A target minimum direct gap of 1.06 eV for ZnSnO3 (R3c), within 0.01 eV, is approached by varying the strain along [1-100] under uniaxial stress, with each run computed using PBEsol in VASP 6.6.1. Runs could be performed at 0, +1.2, +2.4 and +3.6 % only.

At 0 %, a value of 1.20 eV is obtained. The value from the first run at an extreme setting was found to be too high, which left settings on one side only. +2.4 % was taken next and gave 1.11 eV. The target is estimated at roughly +3.7 % by a straight line through the last two points. The calculation is performed at the nearest available setting, +3.6 %, giving 1.06 eV. This result is within the tolerance, so the search was concluded.